Which of 11 crystals that contain aluminium has a minimum direct gap of 1.0 eV, within 0.1 eV? The minimum direct gap is calculated with r2SCAN in VASP, one candidate at a time. The crystal structures were relaxed beforehand with PBE+D3(BJ). Each candidate's mean atomic mass is known beforehand and given below.

```
candidate   structure  mean atomic mass (u)
AlCl3            C2/m                  33.3
AlB4N5           Fmm2                  14.0
Al3Ga5Se8        P3m1                  66.3
AlGa2InTe4       P3m1                  99.0
Al3B5N8            Pm                  15.4
Al2SeS           P3m1                  41.2
Al2InN3         P-3m1                  35.1
Al4Te2SeS        P3m1                  59.3
LaAlO3            R3m                  42.8
YAlO3             R3m                  32.8
AlBN2           P-6m2                  16.5
```

Guide: for crystals that contain aluminium, earlier results show a smaller minimum direct gap mostly where the mean atomic mass is higher.

The first candidate is LaAlO3, with a minimum direct gap of 1.9 eV. Above the target, so a higher mean atomic mass is needed: Al4Te2SeS, at 59.3 u, gives 1.7 eV. To come down, the search turns to a higher mean atomic mass: Al3Ga5Se8 (mean atomic mass 66.3 u) yields 1.7 eV. The result is too high. AlGa2InTe4, with the higher mean atomic mass of 99.0 u, follows and gives 1.0 eV. So this crystal is the one sought.